**The effective hole mass of crystals that contain tellurium: a screening study**

The task is to find, among 10 crystals that contain tellurium, a crystal with an effective hole mass of 0.405 mₑ, within 0.009 mₑ. Candidates are calculated one at a time with HSE06 in VASP. The geometries used here had been relaxed with PBEsol.

The minimum direct gap of each candidate is known from earlier calculations and is listed below.

| candidate | structure | minimum direct gap (eV) |
|---|---|---|
| Mg2ZnHgTe4 | Cm | 1.75 |
| Cd4Te2SeS | Cm | 1.38 |
| Cd6TeS5 | P31m | 1.98 |
| Zn6TeS5 | P31m | 2.96 |
| Tl2HgSiTe4 | I-42m | 0.86 |
| Hg6TeS5 | P31m | 0.31 |
| Zn4Te2SeS | Cm | 1.92 |
| Mg2ZnCdTe4 | Cm | 2.37 |
| ZnCd3Te4 | P-43m | 1.74 |
| Mg2ZnPbTe4 | Cm | 2.21 |

Earlier results for crystals that contain tellurium show that a larger minimum direct gap mostly comes with a larger effective hole mass. This trend guides the choice of candidates.

1. Candidate 1 is Mg2ZnPbTe4, and the result is 0.529 mₑ.
2. The result is too high. The next candidate, Cd4Te2SeS, has a smaller minimum direct gap (1.38 eV) and gives 0.359 mₑ.
3. A linear estimate based on the last two results points to a minimum direct gap of about 1.60 eV, and ZnCd3Te4, the nearest remaining candidate at 1.74 eV, yields 0.233 mₑ.
4. With ZnCd3Te4, the result moved away from the target instead of toward it. The minimum direct gap evidently does not account for everything, and the search continues. Since the value falls short of the target, a crystal with a larger minimum direct gap is chosen next. This is Cd6TeS5, at 1.98 eV, which gives 0.412 mₑ.

This crystal therefore meets the criterion, and the search stops after four runs.